## Searching crystals that contain oxygen for a wanted shear modulus

We search 11 crystals that contain oxygen for a shear modulus of 47.0 GPa, within 3.0 GPa, and calculate the shear modulus for one candidate at a time with PBE in VASP. The table below lists the formation energy for each candidate, taken from earlier calculations.

| candidate | structure | formation energy (eV/atom) |
|---|---|---|
| Ba2ZrO4 | I4/mmm | -3.09 |
| Cs2SnH6O6 | R-3 | -1.32 |
| Al3GaO6 | R3 | -2.71 |
| LiHgO | P4/mmm | -0.87 |
| MgZnGa4O8 | F-43m | -1.95 |
| CuAg3O2 | R-3m | -0.21 |
| Sc2SnPbO6 | R-3 | -2.37 |
| In2SiGeO7 | Cm | -1.93 |
| Cu2SeO | P-4m2 | -0.29 |
| Mg4SiSnO8 | C2/m | -2.46 |
| ScCuSO | Pmm2 | -1.66 |

To choose the next candidate, I rely on earlier results for crystals that contain oxygen: those with a higher formation energy mostly have a lower shear modulus.

The first candidate is Ba2ZrO4, and its shear modulus is 56.6 GPa.

This is above the target, so we pick a crystal with a higher formation energy next: Al3GaO6, with a formation energy of -2.71 eV/atom. It gives 127.7 GPa.

With Al3GaO6, the result moves the wrong way, contrary to the rule of thumb. This shows that more than the formation energy matters, so we keep searching. Because the result is too high, we move to a higher formation energy and choose Cu2SeO (-0.29 eV/atom). Its result is 9.8 GPa.

We fit a straight line to the last two results and obtain a formation energy of about -1.05 eV/atom for the target. The closest remaining candidate, LiHgO with -0.87 eV/atom, gives 26.7 GPa.

Drawing a straight line through the last two points, we find the target at a formation energy of roughly -1.57 eV/atom. We choose ScCuSO, whose formation energy of -1.66 eV/atom lies closest, and obtain 47.3 GPa.

The search stops here, after five runs, because this crystal meets the target closely enough.